**Finding the biaxial strain in the (001) plane that gives Si3GeO8 (Cmmm) the right band gap**

Calculations with rev-vdW-DF2 in CP2K are used to track down the biaxial strain in the (001) plane at which the band gap of Si3GeO8 (Cmmm) comes to 3.67 eV, allowing a margin of 0.01 eV. All values refer to crystal structures that were relaxed beforehand with PBEsol. Runs are available at -0.8, 0, +0.8 and +1.6 % and at no other settings.

The first run, at 0 %, gives 3.84 eV. Since the value is too high and the direction is not yet known, a second run is made at +0.8 %. It yields 3.75 eV. A straight line through the last two runs reaches the target at about +1.51 %. The nearest available setting is +1.6 %, which gives 3.67 eV. That is within the tolerance, so the search ends there, after three runs.